Among 11 crystals of 5 elements, which reaches a formation energy of −2.36 eV/atom to within 0.10 eV/atom? Calculations with GPAW at the PBEsol level, one crystal at a time, decide it.

The volume per atom of each candidate is known from earlier calculations and listed below.

| candidate | structure | volume per atom (Å³) |
|---|---|---|
| SrCa2Ga3Ge3H3 | R3 | 17.708 |
| KBaHfNbO6 | F-43m | 13.587 |
| Ca2Si2AsP2Cl3 | Cm | 23.966 |
| KLaHfPbO6 | F-43m | 14.284 |
| MgZn2Al3Sb3Te3 | Cm | 29.322 |
| TaNb3Ge4Sn2Sb2 | I4mm | 18.648 |
| SrMgHfTiO6 | F-43m | 12.510 |
| BaMgZrHfO6 | Pmmm | 13.959 |
| MnH4BrClO2 | Cm | 13.643 |
| Sc2TaVAl2As2 | Pm | 16.685 |
| ZnCu2GeSe2S2 | Pmn2_1 | 19.821 |

Earlier results for crystals of 5 elements show that those with a larger volume per atom mostly have a higher formation energy, which guides the choice. We start with Sc2TaVAl2As2, which gives −0.45 eV/atom. Too high. Next is KBaHfNbO6, with the smaller volume per atom of 13.587 Å³, giving −3.02 eV/atom. A linear estimate from the last two results points to a volume per atom near 14.383 Å³, so we take KLaHfPbO6 (14.284 Å³), the nearest remaining, and get −2.36 eV/atom. The result is within tolerance, so this is the crystal sought, and the search ends after three runs.